# Tuning the volume per atom of AlFe2BiO6 (R3) by strain along [0001] under uniaxial stress

At which strain along [0001] under uniaxial stress does the volume per atom of AlFe2BiO6 (R3) come to 11.578 Å³, within 0.006 Å³? Calculations with MACE-MPA-0 in MACE answer this. Runs are available only at the following settings: -0.75, 0, +0.75 and +1.5 %.

The first run, at -0.75 %, gives 11.451 Å³. The value so far is too low. Since stretching a crystal usually gives it more volume, the next setting to try is 0 %, and it gives 11.493 Å³. Drawing a straight line through the last two results puts the target near +1.52 %. The closest setting on offer is +1.5 %, and it gives 11.578 Å³. The result lies within the tolerance, and the search is finished.